## Searching crystals that contain tantalum for a target Young's modulus

Among 11 crystals that contain tantalum, one with a Young's modulus of 64.8 GPa (tolerance 8.0 GPa) is wanted. Candidates are calculated singly with PET-OMat-S in UPET 0.3.1.

For each candidate, the formation energy is already known from previous calculations:

| candidate | formation energy (eV/atom) |
|---|---|
| Zr3TaN4 (R-3m) | -1.6019 |
| TaWSi3Ge (Amm2) | -0.2585 |
| TaNb3P3N (Pm) | -0.8570 |
| TaSi2Ge2C (P3m1) | 0.3025 |
| HfTaCrN3 (P3m1) | -1.0703 |
| TiTaSi2 (P4/mmm) | -0.2766 |
| TaNbVC2N (Pm) | -0.3758 |
| Na2TaNbN4 (C2/m) | -0.8676 |
| HfTaAlC (P-3m1) | -0.6329 |
| TaCu (C2/m) | 0.2454 |
| ZrTiTa2Si4 (Pmmm) | -0.3639 |

Earlier results for crystals that contain tantalum show that those with a higher formation energy mostly have a lower Young's modulus. This guides the choice of the next candidate.

First, HfTaAlC is calculated, giving a Young's modulus of 254.4 GPa.

Since the value is too high, we choose TaSi2Ge2C, whose formation energy is higher at 0.3025 eV/atom. The result is 66.3 GPa.

The search therefore ends here, with this crystal as the one sought.